The search covers 12 crystals of three elements. Target: a mean nearest-neighbour distance of 1.86 Å, tolerance 0.03 Å. Each candidate is calculated separately with revPBE in Quantum ESPRESSO. The table below gives the mean atomic mass of every candidate, which is known beforehand.

```
candidate         structure  mean atomic mass (u)
CoRu2W                P-6m2                 111.2
Co2PI                 P-6m2                  68.9
TiTaCu2                Pmmm                  89.0
Si2GeC                P-4m2                  35.2
SrMgS2                 R-3m                  44.0
MgSiN2               Pna2_1                  20.1
Hf3P2S3               P-62m                  86.7
BaTiO3                  R3m                  46.6
CdAl2O4              spinel                  32.9
LaLuO3                 P3m1                  72.4
YAlO3                  R-3c                  32.8
SrTiO3     cubic perovskite                  36.7
```

Earlier results for crystals of three elements show that a higher mean atomic mass mostly goes with a larger mean nearest-neighbour distance. This guides the choice among crystals of three elements. Starting with Co2PI, the calculated mean nearest-neighbour distance is 2.44 Å. Since the value exceeds the target, MgSiN2 is chosen next for its lower mean atomic mass of 20.1 u. Result: 1.84 Å. The target of 1.86 Å is met by this crystal, and the search stops here.